Calculations with PET-OMAD-S in UPET 0.3.1 were used to find the share of Zr replaced by Hf giving Zr3Si3N8 (R3) a maximum zone-centre vibration frequency of 892.43 cm⁻¹, within 3.00 cm⁻¹. The set of settings was fixed in advance at 0, 33.3, 66.7 and 100 %, so runs could be made at these values only.

The run at 0 % came first and gave 876.58 cm⁻¹. With the first run already at the end of the available settings and its result too low, only one side was left to search. The run at 33.3 % followed and gave 881.75 cm⁻¹. This moved toward the target without reaching it, so the search went further, to 66.7 %, which gave 899.05 cm⁻¹. The search ended without a match. The settings 33.3 % and 66.7 % are neighbours, and their results bracketed 892.43 cm⁻¹, yet both fell outside the tolerance. The nearest was 66.7 %, at 899.05 cm⁻¹. Linear interpolation between them placed the target at about 54 %.